Searching among crystals of space group P2_1/c for a wanted band gap

Our question: among 13 crystals of space group P2_1/c, which one has a band gap of 3.54 eV, to within 0.20 eV? Each candidate is calculated separately with LDA in SIESTA. Before these calculations, the crystal structures had been relaxed with a different method, PBEsol. Each candidate's mean atomic mass is known in advance and appears in the table.

```
candidate  mean atomic mass (u)
Pd7Se2                    100.3
PdPtTe4                   135.3
Y2Si2O7                    31.5
ZrSe2                      83.1
OsSbS                     114.7
AgIrTe4                   135.1
ZrO2                       41.1
TaRuO4                     57.7
HfMoO4                     56.4
ZrHfO4                     55.6
WMoC                       97.3
Zn3P2O8                    29.7
RuSbTe                    116.8
```

Earlier results for crystals of space group P2_1/c show that those with a higher mean atomic mass mostly have a smaller band gap. We can use this to guide our choice. Starting with ZrSe2, we get a band gap of 0.17 eV. To bring the value up toward the target, we try Zn3P2O8, with a lower mean atomic mass of 29.7 u. The result is 3.86 eV. If the mean atomic mass and the result were linked by a straight line, the target would sit at about 34.3 u. We choose Y2Si2O7, whose mean atomic mass of 31.5 u is closest, and get 4.92 eV. This is a reminder that a rule of thumb can fail: Y2Si2O7 took us further from the target. The mean atomic mass is not the only factor, so we keep searching. To bring the value down toward the target, we try TaRuO4, with a higher mean atomic mass of 57.7 u. The result is 0.00 eV. From a linear estimate through the last two points, the target lay near a mean atomic mass of 38.8 u. The nearest candidate left was ZrO2, with 41.1 u. Its result was 3.44 eV. This lies within the tolerance, so the search ends with this crystal.